This section searches 10 films with (100) faces that contain oxygen for an ionisation energy of 6.50 eV ± 0.09 eV. Calculations use PBE in GPAW, one candidate at a time.

Table: band gap per candidate, from earlier calculations.

```
candidate      crystal structure                    film  band gap (eV)
TiWO5(100)                Pmn2_1                   3.8 Å            2.7
PbSbBrO2(100)               I4mm                   7.9 Å            2.0
Mg2Ti3O8(100)               C2/m                  14.6 Å            2.6
MgTaNbO6(100)             P4_2nm                   9.5 Å            2.9
HfO2(100)               P4_2/mnm                   9.7 Å            4.1
HfTiO4(100)                 Pmma                   5.9 Å            2.3
NaCuO2(100)                 C2/m                   8.6 Å            0.4
TiO2(100)                      –  14 Å, O at the surface            2.1
CaHfTeO2(100)               I4mm                   3.8 Å            1.7
ZrHfO4(100)                 P2_1                  10.2 Å            3.5
```

For films with (100) faces that contain oxygen, earlier results indicate that the ionisation energy is mostly higher where the band gap is larger. Candidates are selected accordingly.

1. The first candidate is PbSbBrO2(100). Its ionisation energy is 5.52 eV.
2. Since the value is below the target, MgTaNbO6(100) is chosen for its larger band gap (2.9 eV). Result: 7.93 eV.
3. Fitting a straight line to the last two points gives a band gap of about 2.4 eV. HfTiO4(100), at 2.3 eV, is the nearest match left. It yields 6.51 eV.

This crystal is the one that was looked for.